At what biaxial strain in the (0001) plane does the density of Al2GaInP4 (R3m) reach 3.441 g/cm³, within 0.008 g/cm³? Calculations with PBE in VASP answer the question. The calculations could be run only at -3, -2, -1 and 0 %.

A first run at 0 % returns 3.393 g/cm³. A known effect guides the next step: stretching a crystal usually lowers its density. The value so far is too low. So the search moves to −2 %. That run gives 3.497 g/cm³. The last two runs define a straight line. It hits the target at roughly −0.9 %. At −1 %, the nearest setting, the value is 3.445 g/cm³. This result is close enough to the target of 3.441 g/cm³. The search is over after three runs.

For reference, the following table collects each run from the text in its original order.

```
strain (%)  density (g/cm³)
0                     3.393
−2                    3.497
−1                    3.445
```